Tuning the maximum zone-centre phonon frequency without LO shift of ZnIn2Te4 (I-4) by pressure

Which pressure gives ZnIn2Te4 (I-4) a maximum zone-centre phonon frequency without LO shift of 200.0 cm⁻¹ within 2.0 cm⁻¹? Calculations with PBEsol in the unnamed code answer this. Calculations are available only at 0, 1.5, 3 and 6 GPa.

The search begins at 1.5 GPa, with a result of 191.6 cm⁻¹. The value is too low, but a single point gives no direction. At 3 GPa the result is 200.6 cm⁻¹. This meets the target within the tolerance, which ends the search.